Mean nearest-neighbour distance of LuMn4Al8 (I4/mmm) as a function of pressure

Target for LuMn4Al8 (I4/mmm): mean nearest-neighbour distance of 2.543 Å, tolerance 0.002 Å. The setting varied is pressure. Calculations use PBEsol in GPAW. The available settings are 0, 2, 4 and 8 GPa, and no others can be run.

The first calculation, at 0 GPa, returns 2.553 Å. Current result: too high. Because pressure usually brings the atoms closer together, 2 GPa is the setting to try next. The run gives 2.542 Å. This is within tolerance of the target, so the search ends. An interpolation puts exactly 2.543 Å at roughly 1.82 GPa.